## Search for a target minimum direct gap among crystals that contain silver

For 13 crystals that contain silver, the question is which one reaches a minimum direct gap of 0.7 eV within 0.1 eV. One candidate after another is calculated with r2SCAN, using the unnamed plane-wave code. The table below gives the mean atomic mass of each candidate, which is available in advance.

\begin{tabular}{lr}
\hline
candidate & mean atomic mass (u) \\
\hline
AlAgS2 (P3m1) & 49.7 \\
ZnAgF3 (cubic perovskite) & 46.0 \\
AgBF4 (Cmcm) & 32.4 \\
ScAgS2 (P3m1) & 54.2 \\
SrZrAg2Te4 (Cmm2) & 113.1 \\
CdCuAgSiS4 (I-4) & 55.0 \\
K2LuAgCl6 (Fm-3m) & 57.4 \\
ScAgO2 (P6\_3/mmc) & 46.2 \\
Ba2AgSbO6 (I4/m) & 60.0 \\
ZnAg2GeSe2S2 (Fmm2) & 72.0 \\
CsAgMoS4 (F-43m) & 66.4 \\
CaAg2O2 (I4\_1/amd) & 57.6 \\
AlAg2BS4 (I-4) & 47.7 \\
\hline
\end{tabular}

Guided by earlier results for crystals that contain silver, in which a higher mean atomic mass mostly came with a smaller minimum direct gap, the search picks its candidates accordingly. For the first candidate, ZnAgF3, the minimum direct gap comes out as 2.9 eV. Since the result exceeds the target, the next candidate is ZnAg2GeSe2S2, with a higher mean atomic mass of 72.0 u. Its result is 0.4 eV. A straight line through the last two results places the target at a mean atomic mass of about 68.9 u. Of the remaining candidates, CsAgMoS4 comes closest (66.4 u), and it gives 2.1 eV. The search ended without a match. Based on the results gathered and the rule that guided the search, the wanted crystal was expected to have a mean atomic mass between 66.4 u and 72.0 u, yet none of the untried candidates fell within that range. The closest result was that of ZnAg2GeSe2S2, at 0.4 eV.